The task is to find, among 16 crystals of space group P6/mmm, a crystal whose c-axis product of resistivity and mean free path is 4.1 ×10⁻¹⁶ Ω m² to within 0.8 ×10⁻¹⁶ Ω m². I run r2SCAN calculations in the unnamed code for one candidate after another.

Earlier calculations give the volume per atom of each candidate, listed in the table below.

```
candidate,volume per atom (Å³)
SrGa2Ag3,20.853
TaP2,14.590
In2Ni3Ag,16.676
SrPd5,18.552
ScC2,8.355
TiCu2,12.985
SrAg5,21.645
NbP2,14.770
SrZn5,18.177
ZrP2,16.383
W,16.290
BaAu2,28.401
YGa2,20.827
LaGa2,23.924
CaPt5,18.127
Ni3AuSn2,16.622
```

I choose the next candidate using a trend from earlier results: in crystals of space group P6/mmm, a larger volume per atom mostly comes with a larger c-axis product of resistivity and mean free path. For NbP2, the first crystal I calculate, the result is 5.0 ×10⁻¹⁶ Ω m². That is too high, so I turn to a crystal with a smaller volume per atom: TaP2, whose volume per atom is 14.590 Å³. It gives 4.5 ×10⁻¹⁶ Ω m². So this is the crystal the search was after, and I stop here.